The pressure is sought at which the lattice parameter a of GaInO3 (C2/m) comes to 13.02 Å, to within 0.02 Å. Runs use PBE with VASP 6.6.1. Calculations are available only at 0, 2.5, 5 and 10 GPa.

A first calculation at 0 GPa yields 13.21 Å. The value so far is too high. Since pressure usually shortens the lattice parameters, the next run uses 5 GPa, which gives 12.97 Å.

The results at 0 GPa and 5 GPa enclose the target, so the search continues at 2.5 GPa, with 13.08 Å. Settings 2.5 GPa and 5 GPa are adjacent and their results enclose the target of 13.02 Å. Neither lies within the tolerance, so the search ends without a match. The nearest result is 12.97 Å, from 5 GPa. Interpolating linearly gives about 3.9 GPa.